### Search among crystals of three elements for a specified refractive index

Among 12 crystals of three elements, a crystal with a refractive index of 1.897 (tolerance 0.030) is sought. Candidates are calculated one after the other with PBEsol using VASP.

The band gap of each candidate is known from earlier calculations and is listed in the following table.

<table>
<tr><th>candidate</th><th>structure</th><th>band gap (eV)</th></tr>
<tr><td>ZrSnO3</td><td>R3m</td><td>2.7</td></tr>
<tr><td>Ca2SeO</td><td>P4/mmm</td><td>1.9</td></tr>
<tr><td>BaTeO4</td><td>I4_1/a</td><td>2.5</td></tr>
<tr><td>CsMgBr3</td><td>P6_3/mmc</td><td>4.1</td></tr>
<tr><td>Rb2PtF6</td><td>P-3m1</td><td>2.6</td></tr>
<tr><td>MgSiS3</td><td>R-3</td><td>1.5</td></tr>
<tr><td>NbCu3S4</td><td>P-43m</td><td>1.7</td></tr>
<tr><td>MgTiO3</td><td>R3m</td><td>2.2</td></tr>
<tr><td>LiIO4</td><td>I4_1/a</td><td>1.5</td></tr>
<tr><td>CsInS2</td><td>I4/mcm</td><td>2.1</td></tr>
<tr><td>K2HgO2</td><td>I4/mmm</td><td>2.2</td></tr>
<tr><td>CsRb2I3</td><td>P-3m1</td><td>3.5</td></tr>
</table>

In earlier results for crystals of three elements, the band gap and the refractive index mostly change in opposite directions: a larger band gap is accompanied by a lower refractive index. The choice of candidates follows this trend.

For Rb2PtF6, the first candidate, a refractive index of 1.571 is calculated.

Since the result is too low, a smaller band gap is required. The candidate Ca2SeO (1.9 eV) gives 2.284.

Since the result is too high, a larger band gap is required. The candidate BaTeO4 (2.5 eV) gives 1.907.

The target, 1.897, is met by this crystal, which is therefore the one sought.